The question is which of 10 crystals of three elements has an elastic constant C44 of 94 GPa, within 3 GPa. It is answered by calculating the elastic constant C44 of the candidates one by one, with PET-OMat-S in UPET. For each candidate, the volume per atom has been calculated before. The values are as follows.

\begin{tabular}{lrr}
\hline
candidate & structure & volume per atom (Å³) \\
\hline
TiTaO4 & P-42\_1m & 11.491 \\
Hf5SiN8 & I-4 & 13.194 \\
CoNi2Pd & I-4m2 & 12.011 \\
TaAl10W & P312 & 15.834 \\
NbAl10W & P312 & 15.834 \\
Mn3Ni8Pt & P4/mmm & 11.709 \\
CoPtSi4 & P4/mmm & 14.414 \\
Hf2VC3 & I4/mmm & 11.469 \\
InBi2N3 & P-3m1 & 15.664 \\
Li6SeS2 & I4/mmm & 16.259 \\
\hline
\end{tabular}

Among crystals of three elements, a larger volume per atom has mostly been found together with a lower elastic constant C44 in earlier results. The search is guided by this rule.

The first candidate is Hf2VC3, for which an elastic constant C44 of 154 GPa is obtained. A larger volume per atom should bring the value down, so CoPtSi4 is chosen, with 14.414 Å³. Its result is 46 GPa. A linear estimate from the last two results gives a volume per atom of about 13.105 Å³ for the target. Among those left, Hf5SiN8 is nearest with 13.194 Å³. It gives 61 GPa. A smaller volume per atom should bring the value up, so TiTaO4 is chosen, with 11.491 Å³. Its result is 93 GPa. The crystal that was sought has thus been found.